This search determines the biaxial strain in the (0001) plane that brings the mean nearest-neighbour distance of Al5B2As5P2 (R3m) to 2.2938 Å, within 0.0010 Å. Calculations use PBEsol and are performed in VASP. Runs are available only at the following settings: 0, +1, +2 and +3 %.

Run 1, at 0 %: 2.2778 Å.
Because stretching a crystal usually moves its atoms apart, and the value obtained so far is too low, the search moves to +2 %. This run gives 2.2938 Å.
The result agrees with the target of 2.2938 Å within the tolerance. The search is complete after two runs.